Step by step: setting the mean nearest-neighbour distance of LaYAl2O6 (R32) with the biaxial strain in the (0001) plane

For LaYAl2O6 (R32), we want to find the biaxial strain in the (0001) plane at which the mean nearest-neighbour distance comes to 1.9597 Å, within 0.0020 Å. We answer this with calculations using PBEsol in VASP. Only the following settings are open to us for calculations: -2.4, -1.6, -0.8 and 0 %. Any answer must come from one of these.

The first run, at -0.8 %, gives 1.9738 Å. At this point the result is too high. Here a basic fact helps us: stretching a crystal usually moves its atoms apart. Following it, we choose -1.6 % for the next run and obtain 1.9649 Å. The last two runs define a straight line, and that line reaches the target near -2.07 %. The closest setting on offer is -2.4 %. It gives 1.9563 Å. Here no available setting gives the target. The neighbouring settings -2.4 % and -1.6 % give results on either side of 1.9597 Å, yet both fall outside the tolerance. The nearest result comes from -2.4 %, which gives 1.9563 Å. If we draw a straight line between the two results, it meets the target at about -2.08 %.